For FeC5O5 (C2/c), the minimum direct gap depends on the pressure. We look for the setting that gives 3.30 eV, within 0.01 eV, using rVV10 in the unnamed plane-wave code. Not every setting can be computed. The runs are limited to 0, 2, 4 and 6 GPa.

A first calculation at 0 GPa gives 3.40 eV. The first setting tried was the outermost one available. The value it produced was too high. Only one direction is left open. The next run uses 2 GPa and returns 3.30 eV. This meets the target of 3.30 eV within the tolerance. The search took two runs.